MACE-MPA-0+D3(BJ) calculations in MACE are used to identify, among 10 crystals that contain beryllium, a crystal whose shear modulus equals 13.49 GPa within 2.00 GPa. One candidate is calculated at a time.

The mean nearest-neighbour distance of each candidate, as known from earlier calculations, is listed in the following table.

| candidate | structure | mean nearest-neighbour distance (Å) |
|---|---|---|
| Zn3Be2HgS6 | P3m1 | 2.2355 |
| BeSnS2 | Cm | 2.2020 |
| Be2SiGeAsP3 | P1 | 2.1836 |
| Be2SiGeAs4 | I-4 | 2.2751 |
| Zn3Be2O5 | Imm2 | 1.7666 |
| ZnBe3Te2SeS | Cm | 2.2656 |
| Be4I5Br3 | P1 | 2.2866 |
| BeCdSeS | P3m1 | 2.2375 |
| Zn2Be3Cd2Se7 | R3m | 2.3320 |
| MgBeCd2Te4 | Cm | 2.6227 |

Earlier results for crystals that contain beryllium show that a larger mean nearest-neighbour distance mostly goes with a lower shear modulus, and this trend is used to guide the choice of candidates. A value of 64.29 GPa is obtained for Zn3Be2O5, the first candidate. Since this result is too high, a crystal with a larger mean nearest-neighbour distance is selected next: Zn2Be3Cd2Se7, with 2.3320 Å, which gives 25.15 GPa. The value exceeds the target, so a candidate with a larger mean nearest-neighbour distance is chosen. For MgBeCd2Te4 (2.6227 Å), 13.54 GPa is obtained. The target of 13.49 GPa is thus met by this crystal, and no further candidates were examined.